### Selection of a crystal with a target c-axis lattice thermal conductivity at 300 K from crystals of two elements

A c-axis lattice thermal conductivity at 300 K of 265.5 W/(m K), within 2.0 W/(m K), is the target of this search among 10 crystals of two elements. For each candidate, the c-axis lattice thermal conductivity at 300 K is obtained from a separate PET-MAD-S 1.6 calculation in UPET 0.3.1. For all candidates, the mean atomic mass is available in advance, as listed below.

| candidate | structure | mean atomic mass (u) |
|---|---|---|
| Si5Sn | P3m1 | 43.2 |
| AlSb | P4_2/mnm | 74.4 |
| AlP | P4_2/mnm | 29.0 |
| AlN | P4_2/mnm | 20.5 |
| Si5Ge | P3m1 | 35.5 |
| ZnSe | wurtzite | 72.2 |
| Si11Ge | P3m1 | 31.8 |
| CdAs2 | I4_122 | 87.4 |
| Si7Sn | R3m | 39.4 |
| AlAs | P4_2/mnm | 51.0 |

Earlier results for crystals of two elements show that those with a higher mean atomic mass mostly have a lower c-axis lattice thermal conductivity at 300 K. This is used to guide the choice of candidates.

The search starts with AlSb, which gives 23.9 W/(m K).

A lower mean atomic mass is sought in the next candidate because the last result lies below the target. This leads to AlN, with 20.5 u, which gives 266.1 W/(m K).

The search ends here, since this crystal reaches the target of 265.5 W/(m K) within the tolerance after two runs.